A chosen volume per atom for ZrTiAg (P4/nmm), reached by varying the share of Ag replaced by Cu

At which share of Ag replaced by Cu does the volume per atom of ZrTiAg (P4/nmm) reach 17.28 Å³, within 0.09 Å³? Calculations with r2SCAN in the unnamed plane-wave code should answer this. Keep in mind that runs are restricted to 0, 25, 50, 75 and 100 %.

At 0 %, the result is 19.11 Å³. We started at the end of the range, and the result came out too high. That leaves settings on one side only. Next is 50 %, which gives 18.23 Å³. Closer, but not there yet. We continue to 75 % and get 17.80 Å³. The last step helped but fell short, so we go on to 100 %, which gives 17.34 Å³. Good enough. The search is finished.